Which of these 11 crystals of space group R3m has a minimum optical phonon frequency of 84.5 cm⁻¹, to within 3.0 cm⁻¹? To find out, we calculate the minimum optical phonon frequency for one candidate at a time, using PET-MAD-S 1.6 in UPET.

Before we begin, it helps to look at the bulk modulus of each candidate. The values come from earlier calculations and are shown below.

| candidate | bulk modulus (GPa) |
|---|---|
| Al5Ga2As5P2 | 70.40 |
| ZrHf2PC | 131.14 |
| MgZn3HgTe5 | 42.18 |
| AlCuTe2 | 50.60 |
| Si3Ge4Pb | 65.19 |
| GaIn6Sb7 | 44.17 |
| Al2GaInSb4 | 47.79 |
| WSiC2 | 237.21 |
| ZnAlInS4 | 80.55 |
| TiRe3Te4S4 | 61.19 |
| NaAlSeS | 31.00 |

Among crystals of space group R3m, a higher bulk modulus mostly goes together with a higher minimum optical phonon frequency, as earlier results show. This gives us a useful hint for choosing the next candidate. Our first choice is WSiC2, and the calculation gives 174.6 cm⁻¹. The result is above the target. Moving to a lower bulk modulus leads to ZnAlInS4, whose bulk modulus is 80.55 GPa. The calculation gives 57.9 cm⁻¹. If we draw a straight line through the last two results, it reaches the target at a bulk modulus of roughly 116.26 GPa. The closest remaining candidate is ZrHf2PC (131.14 GPa), which gives 85.0 cm⁻¹. This matches the target of 84.5 cm⁻¹, so this crystal is the one we were looking for. The search took three runs.